Aim: find the biaxial strain in its plane at which WS2 (single layer) has an electron affinity of 3.570 eV, within 0.030 eV. Method: HSE06, run in VASP. Before these calculations, each structure was relaxed using PBEsol. No setting other than 0, +0.75, +1.5 and +3 % can be run.

Starting at +1.5 %, the value comes out at 3.886 eV.

Too high. The direction is not yet known, so a second run is made at 0 %. It gives 3.578 eV. This lies close enough to the target of 3.570 eV, and the search stops after two runs.